We look for the biaxial strain in its plane that brings the film height of MoTe2 (single layer) to 3.632 Å, allowing a tolerance of 0.006 Å. The calculations use LDA in VASP 6.6.1. Since calculations could be done at -2.4, -1.2, 0, +1.2 and +2.4 % only, the question must be answered among these values.

A first calculation at 0 % yields 3.600 Å. The value is below the target. With only one point we cannot tell the direction, so we try +2.4 % as well, which gives 3.537 Å.

From a straight line through the two latest points, the target should lie at roughly -1.2 %. A run at -1.2 %, the nearest setting to this, yields 3.633 Å. Since this is within the tolerance of the target value, the search is complete after three runs.

For reference, the table below gathers all the runs, in the order in which they were made.

```
strain (%)  height (Å)
0                3.600
2.4              3.537
-1.2             3.633
```